The minimum direct gap of SrSnO3 (cubic perovskite) is to be brought to 3.9 eV (tolerance 0.1 eV) by varying the pressure. Each run uses r2SCAN in GPAW 26.7.0. Available settings for the runs: 0, 2.5, 5 and 10 GPa. No other values can be run.

The first calculation, at 5 GPa, yields 3.6 eV.

Too low. One run does not show which way to go, so a second run at 10 GPa: 3.9 eV.

The target was 3.9 eV, and this result is within tolerance. Done.